### On the share of Ga replaced by Al at which Ga2AsN (P-4m2) attains a set volume per atom

For Ga2AsN (P-4m2), the share of Ga replaced by Al is varied until the volume per atom equals 16.217 Å³ within 0.040 Å³. All runs use PBEsol in VASP. The available settings are limited to 0, 25, 50, 75 and 100 %.

At 50 %, the first result is 16.029 Å³.

This lies below the target. For a second point, the run at 100 % gives 15.586 Å³.

The last two runs, joined by a straight line, point to about 29 %. At 25 %, the nearest available, 16.218 Å³ is obtained.

This result lies within the tolerance, so no further runs are needed. Total: three runs.